The search covers 10 crystals of four elements. The goal is a minimum optical phonon frequency of 76.86 cm⁻¹, within 3.00 cm⁻¹. Each candidate is calculated in turn with PET-OMat-S in UPET. The table below gives the bulk modulus of each candidate, taken from earlier calculations.

| candidate | bulk modulus (GPa) |
|---|---|
| Co2NiRuSi8 (Pmmm) | 154.4 |
| MgCd2HgS4 (P3m1) | 52.7 |
| CaCoNiGe2 (I-4m2) | 86.3 |
| Li2VGaO4 (C2/m) | 121.8 |
| Y3Hf3CoHg2 (Amm2) | 66.5 |
| CdGePN (P3m1) | 75.1 |
| GaIn2B2P5 (R3m) | 79.5 |
| ZrCo2WO8 (Amm2) | 49.0 |
| LuCo2GeSn (I4mm) | 107.2 |
| TaNiIr2Si4 (Pm) | 164.8 |

The candidates are crystals of four elements. In earlier results for such crystals, a higher bulk modulus mostly went with a higher minimum optical phonon frequency. This rule guides the search.

The first calculation, for Co2NiRuSi8, gives 105.95 cm⁻¹. This is above the target. A candidate with a lower bulk modulus is needed, and Li2VGaO4 (121.8 GPa) is chosen. It gives 164.94 cm⁻¹. This is a step away from the target, contrary to the rule of thumb. The bulk modulus of Li2VGaO4 did not predict it well. The search continues. We are above the target, so we go to ZrCo2WO8, whose bulk modulus of 49.0 GPa is lower. This gives 75.52 cm⁻¹. This crystal matches the target. The search ends after three runs.